This search looks for the share of Te replaced by Se that brings the lattice parameter a of PtTe (R-3m) to 3.825 Å within 0.010 Å. All runs use r2SCAN+D3(BJ) in VASP 6.6.1. We can run the calculations at 0, 12.5, 62.5, 87.5 and 100 %, and at no other settings.

The search begins at 0 %, which gives 3.959 Å. Starting from an end setting gave a result that is too high. The search therefore proceeds in the one direction left open, to 12.5 %, where the result is 3.931 Å. Using a straight line through the two latest results gives about 60 %, and the run at 62.5 %, the nearest setting, gives 3.821 Å. Being within the tolerance, this result concludes the search.

Below, the runs described in this report are given in the order in which they were performed.

| share replaced (%) | a (Å) |
|---|---|
| 0 | 3.959 |
| 12.5 | 3.931 |
| 62.5 | 3.821 |